The task is to find a crystal with a band gap of 0.686 eV, within 0.030 eV. There are 8 crystals of space group P-6m2 that contain selenium to choose from. We calculate them one by one with PBE+D3 in CP2K. The table shows the volume per atom for each candidate. These values come from earlier calculations.

```
candidate   volume per atom (Å³)
Ga2SeS                    23.639
GaAuTeSe                  28.618
GaHgTeSe                  31.701
InSe                      30.156
In2SeS                    28.550
AlGaIn2Se6                25.087
GaSe                      25.250
GaTlTeSe                  31.570
```

Earlier results for crystals of space group P-6m2 that contain selenium show a pattern. Those with a larger volume per atom mostly have a smaller band gap. We use this to choose the next candidate.

The first candidate is InSe. Its band gap comes out as 0.212 eV. The result is too low. A crystal with a smaller volume per atom should help. We choose GaSe, at 25.250 Å³, and get 0.675 eV. The result is close enough to 0.686 eV, and the search stops here.